The question here is at which strain along [010] under uniaxial stress the volume per atom of Li2PdO2 (Immm) comes within 0.007 Å³ of 10.137 Å³. I answered it with PBEsol calculations in Quantum ESPRESSO. I can only run the calculation at the following settings: -2.25, -1.5, -0.75 and 0 %.

I started at -0.75 %, which gives 10.225 Å³. The current value is too high. From physics, stretching a crystal usually gives it more volume. The next setting is therefore -1.5 %, and there the value is 10.181 Å³.

Taking the last two runs and joining them by a straight line gives about -2.25 % for the target. Running -2.25 %, the closest available, gives 10.135 Å³. The result meets the target of 10.137 Å³ within the tolerance, so the search ends after three runs.